### Target volume per atom for Ba3Ti2SnO9 (P4/mmm): a scan over biaxial strain in the (100) plane

The aim is to find the biaxial strain in the (100) plane at which the volume per atom of Ba3Ti2SnO9 (P4/mmm) reaches 13.28 Å³, within 0.02 Å³. Calculations with r2SCAN+D3(BJ)-ATM in the unnamed code answer this. Calculations could be carried out at -1, -0.5, 0, +0.5 and +1 % and at no other settings.

The first run, at 0 %, gives 13.12 Å³. The result so far is too low. It is known that stretching a crystal usually gives it more volume. The next run therefore uses +1 %. It gives 13.29 Å³.

The result is within the tolerance. No further runs are needed. By interpolation, the setting for exactly 13.28 Å³ is about +0.941 %.